# Screening crystals that contain oxygen for a wanted volume per atom

The question for this entry: which of 16 crystals that contain oxygen has a volume per atom of 10.1 Å³, within 0.4 Å³? We calculate the volume per atom with PBE+U in VASP 6.6.1, one candidate at a time.

The table below lists the mean atomic mass of each candidate, which is already known.

| candidate | mean atomic mass (u) |
|---|---|
| MnInCoO4 (C2/c) | 42 |
| MnReO3F2 (Cmcm) | 47 |
| Mn3Pb2O9 (Cc) | 52 |
| V2PdO4 (Imma) | 39 |
| NbMn2SbO7 (Ima2) | 40 |
| K2BaV4O12 (I-4) | 32 |
| Cr7CdO12 (Im-3) | 33 |
| Ca2MnGaO5 (Cc) | 32 |
| La2V2O7 (I4_1/a) | 45 |
| Cs3MnCuO4 (Cmcm) | 65 |
| ScV3ZnO8 (Cc) | 30 |
| Sr2GdIrO6 (R-3) | 62 |
| Cs6FeNiO5 (Cm) | 76 |
| Cs3TmFe2O6 (Pnnm) | 65 |
| RbEu2Nb3O10 (P4/mmm) | 52 |
| NaCrP2O7 (P2_1) | 23 |

To pick candidates we lean on earlier results for crystals that contain oxygen: those with a higher mean atomic mass mostly have a larger volume per atom. The first candidate is MnInCoO4. Its volume per atom comes out as 12.1 Å³. To bring the value down we choose a lower mean atomic mass: Cr7CdO12 has 33 u and gives 10.4 Å³. That is within the tolerance, so this is the crystal we were looking for.